### Finding a crystal with a set electron affinity among films with (100) faces

The task is to find which of 8 films with (100) faces has an electron affinity of 1.15 eV, within 0.20 eV. The electron affinity is calculated one candidate at a time with HSE06 in the unnamed plane-wave code. The crystal structures themselves had been relaxed beforehand with a different method, r2SCAN. We already have the band gap of each candidate from previous calculations. They are:

<table>
<tr><th>candidate</th><th>crystal structure</th><th>film</th><th>band gap (eV)</th></tr>
<tr><td>Ba2Sr2P2O(100)</td><td>I4/mmm</td><td>9.6 Å</td><td>1.1</td></tr>
<tr><td>In2CuAsSe2(100)</td><td>I-4m2</td><td>4.2 Å</td><td>1.4</td></tr>
<tr><td>BeAg2SnSe4(100)</td><td>I-4</td><td>5.9 Å</td><td>0.4</td></tr>
<tr><td>Li2MgZrO4(100)</td><td>I-4m2</td><td>8.4 Å</td><td>5.2</td></tr>
<tr><td>BaSrCa2Sb2O(100)</td><td>I4mm</td><td>4.8 Å</td><td>1.1</td></tr>
<tr><td>RhP2(100)</td><td>P2_1/c</td><td>10.6 Å</td><td>0.3</td></tr>
<tr><td>GaIn4Sb5(100)</td><td>I-4m2</td><td>9.3 Å</td><td>1.2</td></tr>
<tr><td>Sr2Ca2BiSbO(100)</td><td>I4mm</td><td>4.8 Å</td><td>1.0</td></tr>
</table>

Earlier results for films with (100) faces show that those with a larger band gap mostly have a smaller electron affinity. That gives a sensible way to choose which candidate to try.

For the first run I took BaSrCa2Sb2O(100), and the result is 1.50 eV. The value is too high. Going to a larger band gap leads to GaIn4Sb5(100) at 1.2 eV, which gives 3.69 eV. The result for GaIn4Sb5(100) moved away from the target, against the rule of thumb, so the band gap is not all that counts. The search goes on. To bring the value down, a candidate with a larger band gap is taken: Li2MgZrO4(100), at 5.2 eV. The result is 1.07 eV. This is close enough to the target of 1.15 eV, so the search ends here, after three runs.